Which of these 12 crystals of space group I-4m2 has a formation energy of -0.475 eV/atom, give or take 0.100 eV/atom? We go through them one by one, computing the formation energy with PBE in VASP. Here is the volume per atom for each candidate, taken from earlier calculations:

```
candidate	volume per atom (Å³)
Hg5Te2S3	30.7
La2Zr3ZnO10	14.5
ZrMnCrOs	14.7
ZrHfTi2N4	10.9
SiGe9	23.7
YScAl2Ga4N8	12.6
PdPtSi	15.7
LuNbSiGeO8	11.6
Pr4MnOs	28.8
LuNbSi2O8	11.0
LaPdRuSn2	22.9
SrZnPdSn2	24.6
```

We lean on earlier results for crystals of space group I-4m2 here, which show that those with a larger volume per atom mostly also have a higher formation energy. Our first pick is LuNbSiGeO8. It comes out at -2.599 eV/atom. The value is too low. The next choice is therefore SrZnPdSn2, which has a larger volume per atom of 24.6 Å³, and its result is -0.509 eV/atom. This is the one we wanted, and the search ends after two runs.